This search goes through 8 sheets that contain gallium, calculating one in-plane Young's modulus at a time with MACE-MPA-0 in MACE, until one comes within 0.6 N/m of 65.6 N/m.

The table below collects the mean nearest-neighbour distance of the candidates, taken from earlier calculations.

```
candidate    mean nearest-neighbour distance (Å)
GaSe                                        2.49
AlGa3TeSeS2                                 2.44
GaIn3Se4                                    2.62
GaBiTe2Se                                   2.64
GaTe                                        2.59
Al3GaTeSeS2                                 2.43
CrGaS2Cl2                                   2.40
GaS                                         2.36
```

We can narrow the search with a trend seen in earlier results for sheets that contain gallium: those with a larger mean nearest-neighbour distance mostly have a lower in-plane Young's modulus. The search starts with GaTe, which gives 50.0 N/m. The value lies below the target. We therefore choose a crystal with a smaller mean nearest-neighbour distance, namely Al3GaTeSeS2 (2.43 Å), which gives 50.5 N/m. The value falls short of the target, so we go to a smaller mean nearest-neighbour distance. For GaS (mean nearest-neighbour distance 2.36 Å), the result is 81.0 N/m. Drawing a straight line through the previous two points, the target should be near a mean nearest-neighbour distance of 2.40 Å. The nearest remaining candidate is CrGaS2Cl2, at 2.40 Å, which gives 65.8 N/m. Since this is close enough to 65.6 N/m, we have found the crystal and stop here after four runs.